## Search over biaxial strain in the (0001) plane for a target mean nearest-neighbour distance in GaAlSb2 (R3m)

Using UPET with PET-OMAD-S+D3(BJ), runs for GaAlSb2 (R3m) at different values of biaxial strain in the (0001) plane are made until the mean nearest-neighbour distance comes within 0.0020 Å of 2.5967 Å. We can run at -3, -2, -1 and 0 %, with nothing in between.

First run at 0 %: 2.6198 Å.

Current result is too high, and stretching a crystal usually moves its atoms apart. That points to -1 %, which comes out at 2.6092 Å.

A straight line through the last two runs reaches the target near -2.2 %. The nearest available setting is -2 %, which gives 2.5953 Å.

Close enough to 2.5967 Å. Done after three runs.